At which strain along [110] under uniaxial stress does the volume per atom of Ti3NbN4 (P4/mmm) come to 10.11 Å³? The tolerance is 0.01 Å³. Runs are done with SevenNet-l3i5 in SevenNet 0.13.0. Calculations can be done for -1.2, 0, +1.2 and +2.4 % and for no other settings.

The first run is at 0 %. It gives 9.98 Å³. The result is too low. From physics, stretching a crystal usually gives it more volume. That points to +2.4 % as the next setting. +2.4 % gives 10.11 Å³. This is within the tolerance. The search ends here.